### Adjustment of share of Ga replaced by Al to obtain a given maximum zone-centre vibration frequency in Ga2O3 (R-3c)

The search described here concerns the share of Ga replaced by Al at which the maximum zone-centre vibration frequency of Ga2O3 (R-3c) attains 745 cm⁻¹, allowing a deviation of 3 cm⁻¹. It relies on calculations with r2SCAN, run in the unnamed plane-wave code. Calculations can be performed only at the following settings: 0, 25, 50, 75 and 100 %.

At 50 %, the first run produces a value of 729 cm⁻¹. The result lies below the target. Since one run alone does not show which way to go, a further calculation follows at 0 %. It yields 700 cm⁻¹.

A straight line fitted to the last two values meets the target at approximately 78 %. The run at 75 %, the setting closest to this estimate, returns 744 cm⁻¹. The value falls within the accepted tolerance, which brings the search to an end after three runs.